**Finding a crystal with a chosen volume per atom among crystals of space group Imm2**

The task is to find, among 9 crystals of space group Imm2, a crystal with a volume per atom of 24.531 Å³ to within 0.600 Å³. Each candidate is calculated in turn with PET-OMAD-S in UPET.

The candidates and their known mean atomic mass are listed below.

| candidate | mean atomic mass (u) |
|---|---|
| Cd5TeSe2S2 | 91.2 |
| AlGa2P3 | 43.2 |
| Hf3Ti3N8 | 56.5 |
| AlGa2Sb3 | 88.6 |
| Si2Ge | 42.9 |
| SiGeC14 | 16.8 |
| AlGa2As3 | 65.2 |
| GaIn2AsP2 | 72.7 |
| Si3Ge2 | 45.9 |

Earlier results for crystals of space group Imm2 show that those with a higher mean atomic mass mostly have a larger volume per atom, and this guided the choice of candidates.

1. The search starts with SiGeC14, for which the volume per atom is 6.986 Å³.
2. The value falls short of the target, so the next candidate has a higher mean atomic mass. This is GaIn2AsP2, with 72.7 u, and it gives 24.429 Å³.

That places it within the tolerance, and the search concludes after two runs.